The density of LuYO3 (P3m1) was to be brought to 4.39 g/cm³, within 0.20 g/cm³, by choosing the share of Lu replaced by Al. Each run used r2SCAN in VASP. Runs were possible only at 0, 33.3, 66.7 and 100 %.

Run 1 was made at 0 % and gave 7.87 g/cm³. Since the opening run sat at the edge of the available settings and came out too high, only one direction was left to search. 33.3 % followed and returned 6.73 g/cm³. The last step went the right way but not far enough, so the next run was at 66.7 %. It gave 5.61 g/cm³. The direction was right, the step too small. The next run, at 100 %, gave 4.46 g/cm³. This was close enough to 4.39 g/cm³ to end the search. In total it took four runs.